**Which of the crystals that contain lithium has the wanted maximum zone-centre phonon frequency without LO shift**

Among 9 crystals that contain lithium, the question is which has a maximum zone-centre phonon frequency without LO shift of 324.3 cm⁻¹, within 20.0 cm⁻¹. To answer it, candidates are calculated in turn with MACE-MPA-0+D3(BJ) in MACE. Previous calculations provide the bulk modulus of each candidate. They are listed in the table below.

| candidate | structure | bulk modulus (GPa) |
|---|---|---|
| Li2GeS3 | Cmc2_1 | 39.6 |
| LiBiBr4 | C2/m | 13.0 |
| LiScO2 | P4_12_12 | 70.7 |
| LiAlCd2Te4 | I-42m | 33.8 |
| Li2HfTeO6 | R3 | 127.8 |
| LiScNbAlO6 | Pm | 100.0 |
| LiCoO2 | R-3m | 174.4 |
| NaLiTa2O6 | Fm-3m | 194.5 |
| Li3AlGa2O6 | C2/m | 156.3 |

To choose among the candidates, we use what earlier results for crystals that contain lithium show: a higher bulk modulus mostly comes with a higher maximum zone-centre phonon frequency without LO shift.

The search starts with LiScO2, which gives 629.8 cm⁻¹. Since the result lies above the target, we turn to a crystal with a lower bulk modulus. This is LiBiBr4, at 13.0 GPa, and it gives 249.7 cm⁻¹. Joining the last two results by a straight line, the target falls at a bulk modulus of roughly 24.3 GPa. Among those left, LiAlCd2Te4 with 33.8 GPa is nearest, and its result is 335.5 cm⁻¹. With this result the search is complete, and this is the crystal that was looked for.